Search over biaxial strain in the (010) plane for a target density of Si7Ge (Cm)

Task: find the biaxial strain in the (010) plane at which Si7Ge (Cm) has a density of 2.779 g/cm³ (tolerance 0.006 g/cm³). Calculations are run with Tersoff in LAMMPS 22 Jul 2025. No settings other than -1.6, -0.8, 0, +0.8 and +1.6 % can be run.

The first run is made at 0 %. Result: 2.748 g/cm³. Result so far: too low. It is known that stretching a crystal usually lowers its density. Accordingly, -1.6 % was run next and gave 2.810 g/cm³. By a straight line through the two latest results, the target lies at about -0.80 %. The run at -0.8 %, nearest to it, gives 2.779 g/cm³. The result lies within the tolerance of the target, so the search was ended after three runs.